### The formation energy of crystals that contain indium and the choice of a suitable crystal

Using PBE in VASP 6.6.1, the formation energy is calculated for one candidate after another, in order to find which of 10 crystals that contain indium reaches −0.29 eV/atom within 0.03 eV/atom.

Earlier calculations provide the volume per atom for every candidate, as shown below.

```
candidate     structure  volume per atom (Å³)
In3AuSn              Cm                  26.2
Al2Ga3InP6           Pm                  21.7
AlGa3In2AsP5         P1                  23.0
Dy12In3Co2       I4/mmm                  27.2
InAuPdSn           P3m1                  21.9
InCd3              R-3m                  24.1
AlIn5P6              Cm                  25.4
GaIn2SbP2          P3m1                  27.7
Sc2InN3            Immm                  12.0
InSbS2O2           Cmmm                  18.1
```

The choice is guided by earlier results for crystals that contain indium: where the volume per atom is larger, the formation energy is mostly higher as well.

1. The first crystal calculated is GaIn2SbP2, with a result of −0.13 eV/atom.
2. Since the value is too high, a candidate with a smaller volume per atom is chosen, namely AlIn5P6 (25.4 Å³). The calculation gives −0.29 eV/atom.

This crystal therefore satisfies the condition, and the search ends after two runs.